Here the task was to find, among 11 crystals that contain vanadium, a crystal with a transverse speed of sound of 2.04 km/s (tolerance 0.07 km/s). We worked through them one by one with PET-OMat-S calculations in UPET. From earlier calculations we already had the mean nearest-neighbour distance of each candidate, listed below.

```
candidate           structure  mean nearest-neighbour distance (Å)
HfVNi4                   Pmmn                               2.4908
Ti2NbVCr2N6             P-3m1                               2.0885
ZrV2Co2                I4/mmm                               2.4401
Zr3V2MoSi3               Amm2                               2.6175
KVH3         cubic perovskite                               2.1240
VCo2                     Immm                               2.4944
VPt7Si5Ge3                 Pm                               2.4703
VW2CN2                   P3m1                               2.1486
V3In2N                 P4_132                               2.3104
Ta2VMo3                P4/mmm                               2.7401
V2Al3As3                  R32                               2.5731
```

Earlier work on crystals that contain vanadium had shown that a larger mean nearest-neighbour distance mostly meant a lower transverse speed of sound, so we chose accordingly.

1. We started with Zr3V2MoSi3, which gave 3.62 km/s.
2. To bring the value down, the next pick had a larger mean nearest-neighbour distance. It was Ta2VMo3, whose mean nearest-neighbour distance was 2.7401 Å, and the result was 2.06 km/s.

This was the crystal we wanted, so we stopped there.